The question here is at which strain along [001] under uniaxial stress the minimum direct gap of ZrHfPb2O6 (Pmm2) reaches 2.54 eV, to within 0.01 eV. We answer it with PBE calculations in CP2K. The calculations can only be run at the following settings: -1.6, -0.8, 0, +0.8 and +1.6 %.

A first run at 0 % returns 2.47 eV.

The value is too low so far. Since one result says nothing about the direction, we try a second setting, -1.6 %, and obtain 2.39 eV.

The last two runs define a straight line, and it meets the target at about +1.40 %. Since +1.6 % is the nearest setting we can use, we run there and find 2.54 eV.

This result meets the target within the tolerance, so we stopped the search at this point.